The search covered 11 crystals of space group Pm-3m, and the aim was a bulk modulus of 112.0 GPa, within 7.0 GPa. The bulk modulus was obtained for each candidate in turn with PET-OMAD-S in UPET.

The mean nearest-neighbour distance of each candidate was known from earlier calculations and is listed in the following table.

\begin{tabular}{lr}
\hline
candidate & mean nearest-neighbour distance (Å) \\
\hline
CsNa3I4 & 3.455 \\
Sc3InN & 2.390 \\
Sc3PbS4 & 2.685 \\
Sn & 3.030 \\
Sn3PbSe4 & 2.994 \\
La4PTe3 & 3.147 \\
TiAl3N4 & 2.049 \\
La4Se3S & 2.991 \\
NbIn3N4 & 2.302 \\
Li8TeS3 & 2.513 \\
Na3LiBr4 & 2.913 \\
\hline
\end{tabular}

Previous results had indicated that, among crystals of space group Pm-3m, a larger mean nearest-neighbour distance usually meant a lower bulk modulus, and candidates were chosen with this in view.

1. The first crystal calculated was TiAl3N4. Its bulk modulus came out at 257.6 GPa.
2. Too high a value led to Na3LiBr4, whose mean nearest-neighbour distance of 2.913 Å was larger. The calculation gave 22.0 GPa.
3. A straight line through the last two results put the target at a mean nearest-neighbour distance of about 2.583 Å. Of the candidates left, Li8TeS3 came nearest, at 2.513 Å, and it gave 35.2 GPa.
4. The value lay below the target. The next candidate therefore had a smaller mean nearest-neighbour distance: NbIn3N4, with 2.302 Å, which gave 192.2 GPa.
5. By a linear estimate through the last two results, the target lay at a mean nearest-neighbour distance of about 2.410 Å. Of those not yet calculated, Sc3InN, at 2.390 Å, came closest. It gave 108.0 GPa.

This crystal was therefore the one sought, and the search ended after five runs.